## Searching over the biaxial strain in its plane to reach a target film height for ReMoS4 (single layer)

We searched for the biaxial strain in its plane at which ReMoS4 (single layer) had a film height of 3.157 Å, allowing a deviation of 0.004 Å. All runs used CHGNet 0.3.0 in the chgnet package. We restricted ourselves to -1.6, -0.8, 0, +0.8 and +1.6 %, because no calculations could be carried out at any other setting.

We began with a run at 0 %, which gave 3.139 Å.

That was too low. To learn which way the value changed, we ran a second calculation at -0.8 %, which gave 3.159 Å.

That result fell within the tolerance of the target, and we ended the search after two runs.

If we interpolated between our runs, exactly 3.157 Å would come at about -0.720 %.